This section searches 8 crystals that contain tin for one with an effective hole mass of 1.42 mₑ, to within 0.04 mₑ. Candidates are calculated one at a time with PBEsol in FLEUR MaX-R8.1.

The following table collects the band gap of every candidate, taken from earlier calculations.

```
candidate              band gap (eV)
ZnSnO3 (R32)                    1.12
Si7SnC8 (P3m1)                  0.80
HfGe2SnO8 (Cmmm)                1.78
ZrHf2SnO8 (I-42m)               3.65
Cs2SnPbCl6 (P4/mmm)             1.04
HfPdSn (half-Heusler)           0.41
CaSnO2 (Pmma)                   0.72
ZrPdSn (half-Heusler)           0.50
```

Among crystals that contain tin, earlier results show that those with a larger band gap mostly also have a larger effective hole mass. This trend guided the choice of candidates.

Starting with Cs2SnPbCl6, the calculated effective hole mass is 0.11 mₑ. Since the result lies below the target, the next candidate should have a larger band gap. This is ZrHf2SnO8, with 3.65 eV, and its calculation gives 1.43 mₑ. This crystal therefore meets the target of 1.42 mₑ, and no further candidates need to be examined.